Here the task is to find the pressure that brings the mean nearest-neighbour distance of Hf2Ti3O10 (R-3m) to 2.0580 Å, with a tolerance of 0.0020 Å. The runs are done with PBE in VASP 6.6.1. I can only run the calculation at 0, 5, 10 and 15 GPa, so I will restrict the search to these settings.

Starting at 0 GPa, I find 2.0813 Å. So far the result is too high, and I know that pressure usually brings the atoms closer together. That points me to 5 GPa. It gives 2.0693 Å. The linear estimate from the last two runs is about 9.7 GPa. The nearest setting I can use is 10 GPa, and there I obtain 2.0581 Å. This is close enough to the target of 2.0580 Å, and the search ends after three runs.